Finding the biaxial strain in the (0001) plane that gives a target minimum direct gap for Mg2AsCl (P3m1)

Target: minimum direct gap of Mg2AsCl (P3m1) equal to 1.34 eV within 0.01 eV, varying biaxial strain in the (0001) plane. Method PBE, code GPAW. Only -2.4, -1.2, 0, +1.2 and +2.4 % can be run, and nothing in between.

At +2.4 % the result is 1.37 eV. Too high at the extreme setting means the remaining settings are all on one side. The next run uses +1.2 % and returns 1.34 eV. That meets the target: +1.2 % gives 1.34 eV, after two runs.